This section describes a search among 13 crystals that contain thallium for one whose linear thermal expansion coefficient at 300 K equals 12.8 ×10⁻⁶/K, within 1.0 ×10⁻⁶/K. Each candidate is calculated individually with PBEsol in VASP.

For all candidates, the bulk modulus has already been calculated. The values are collected below.

\begin{tabular}{lr}
\hline
candidate & bulk modulus (GPa) \\
\hline
Lu3TlC (Pm-3m) & 93 \\
TlHg (CsCl type) & 37 \\
TlPd3 (I4/mmm) & 166 \\
Ca3Tl2Cd (P-3m1) & 37 \\
Y3MgTl2 (P-3m1) & 60 \\
YTlTeS (C2/m) & 41 \\
Tl2CdTe4 (I-4) & 24 \\
TlBiTe2 (R-3m) & 35 \\
Y2Tl2TeS3 (Cm) & 44 \\
NaTl2RhF6 (Fm-3m) & 50 \\
GaTlAsP (R3m) & 61 \\
LaTl3 (Cu3Au type) & 54 \\
Tl2Bi2TeSe3 (Cm) & 39 \\
\hline
\end{tabular}

In earlier results for crystals that contain thallium, those with a higher bulk modulus have mostly shown a smaller linear thermal expansion coefficient at 300 K. The search makes use of this relation when selecting candidates.

The first candidate is TlHg, whose linear thermal expansion coefficient at 300 K comes out as 36.6 ×10⁻⁶/K. Being above the target, this result points to a crystal with a higher bulk modulus. TlPd3, whose bulk modulus is 166 GPa, gives 12.9 ×10⁻⁶/K. This crystal meets the criterion, and no further candidates need to be examined.